### A search among films that contain silicon for a given work function

Which of 11 films that contain silicon has a work function of 4.60 eV, within 0.04 eV? The work function is calculated for one candidate at a time with PBE in VASP 6.6.1. Earlier calculations give the mean nearest-neighbour distance for each candidate. They are listed below.

| candidate | crystal structure | film | mean nearest-neighbour distance (Å) |
|---|---|---|---|
| WMoSi3Ge(110) | P4mm | 4.6 Å | 2.55 |
| SiSnC2(10-10) | P6_3mc | 14.5 Å | 1.94 |
| TiVSi4(010) | Amm2 | 3.5 Å | 2.45 |
| Ni3Si(111) | Cu3Au type | 6.1 Å | 2.45 |
| LaPt2SiGe(100) | P4/nmm | 4.4 Å | 2.55 |
| NiSi(010) | Pnma | 5.1 Å | 2.27 |
| PdRuSi4(11-20) | R-3m | 6.1 Å | 2.42 |
| Ta2Si(101) | I4/mcm | 9.8 Å | 2.59 |
| WMoSi4(110) | C2/m | 8.9 Å | 2.56 |
| CoAuSi2(100) | Pmn2_1 | 3.5 Å | 2.24 |
| Nb2MnSi6(001) | C222 | 19.6 Å | 2.51 |

Earlier results for films that contain silicon show that a larger mean nearest-neighbour distance mostly goes with a smaller work function. This guides the choice among the candidates.

Ta2Si(101) goes first and gives 3.98 eV. The value is too low. So the next pick is CoAuSi2(100), whose mean nearest-neighbour distance is smaller, at 2.24 Å. It gives 4.74 eV. The linear estimate from the last two results is a mean nearest-neighbour distance of about 2.30 Å. Among the remaining candidates, NiSi(010) is nearest, with 2.27 Å. The result is 4.62 eV. This is the crystal that was sought. The search ends.